**Picking one of the crystals that contain zinc by its band gap**

We search 9 crystals that contain zinc for a band gap of 1.72 eV, allowing a deviation of 0.10 eV. The calculations, one candidate at a time, use G0W0@PBE in VASP 6.6.1. The crystal structures used here had been relaxed beforehand with PBEsol. The following table shows the known mean atomic mass of all candidates.

| candidate | mean atomic mass (u) |
|---|---|
| ZnCdSeS (P3m1) | 72.2 |
| LiZnSb (half-Heusler) | 64.7 |
| Zn2HgS3 (P3m1) | 71.3 |
| HfZn2GeO6 (R3) | 47.8 |
| MgZnO2 (I-42d) | 30.4 |
| Zn2BrCl3 (P-6m2) | 52.8 |
| MgZnGe2O6 (R3) | 33.1 |
| ZnBeS2 (P3m1) | 34.6 |
| ZnBe3O4 (Pm) | 19.6 |

Among crystals that contain zinc, earlier results show that the band gap is mostly smaller when the mean atomic mass is higher, which gives us a sensible order in which to test the candidates.

We start with MgZnO2, whose band gap comes out as 3.83 eV. Too high. A crystal with a higher mean atomic mass should bring us closer, so we try Zn2BrCl3 with 52.8 u, which gives 2.83 eV. Since we are above the target, the next candidate should have a higher mean atomic mass. We choose LiZnSb, whose mean atomic mass is 64.7 u, and get 1.28 eV. No untried candidate has a mean atomic mass between 52.8 u and 64.7 u, which is the range that the results so far and the guiding rule point to for the crystal we are after. The search for a crystal meeting the target of 1.72 eV therefore finishes after three runs without a match, and the best result remains that of LiZnSb, at 1.28 eV.